Calculations in SIESTA with PW91 give the mean nearest-neighbour distance of one candidate at a time. The search covers 12 crystals of space group P4mm. The target is 2.186 Å, within 0.010 Å.

The table lists the known mean atomic mass of each candidate:

```
candidate   mean atomic mass (u)
ZrTiPb2O6                  64.95
TaNbP2O10                  35.41
VInAg2O5                   51.28
HfTiPb2O6                  73.68
KTiO3                      26.99
NaTiO3                     23.77
Mg2ZnCdO4                  36.30
BaTiO3                     46.64
WMoO6                      46.97
Ba2SrTi3O9                 43.32
HfWMo2N2                   97.04
TaInAg2O5                  65.72
```

Earlier results for crystals of space group P4mm show a trend. Those with a higher mean atomic mass mostly have a larger mean nearest-neighbour distance. This guides the choice.

We start with NaTiO3. The result is 1.977 Å. Too low. We move to a higher mean atomic mass and pick VInAg2O5 (51.28 u). The result is 2.079 Å. The linear estimate is a mean atomic mass of about 80.14 u. Nearest among the rest is HfTiPb2O6, with 73.68 u. Its result is 2.092 Å. The value is below the target. Next is HfWMo2N2, with a higher mean atomic mass of 97.04 u. It gives 2.188 Å. That is close enough to 2.186 Å. The search ends after four runs.